Here we search 11 crystals that contain iridium for a density of states near the Fermi level of 1.6 states/eV per atom, allowing 0.1 states/eV per atom either way. Every calculation is an LDA run in GPAW, made for one candidate before moving on. The crystal structures had been relaxed beforehand with PBEsol. Each candidate's mean atomic mass is available in advance, and the values are set out below.

```
candidate    structure  mean atomic mass (u)
PtIrSi2         Pmn2_1                 110.9
NiPtIr6          P-6m2                 175.9
Hf2NiIr         P4/mmm                 152.0
Ti2Ta2NiIr5       P4mm                 147.7
AgIr              Cmmm                 150.0
TiNiIr2Si4          Pm                  75.4
TaCoIrSi2         Cmme                  97.7
CoIrSi4           R-3m                  60.6
NiIrSiGe          P4mm                  87.9
CaIrSi3           I4mm                  63.3
CuIr           WC type                 127.9
```

Earlier results for crystals that contain iridium show that those with a higher mean atomic mass mostly have a higher density of states near the Fermi level. We use this to guide the choice.

For the first candidate, PtIrSi2, we obtain a density of states near the Fermi level of 0.1 states/eV per atom. That is too low, so we turn to a crystal with a higher mean atomic mass: NiPtIr6, whose mean atomic mass is 175.9 u. It gives 1.7 states/eV per atom. This is the crystal that meets the target of 1.6 states/eV per atom, and we stop after two runs.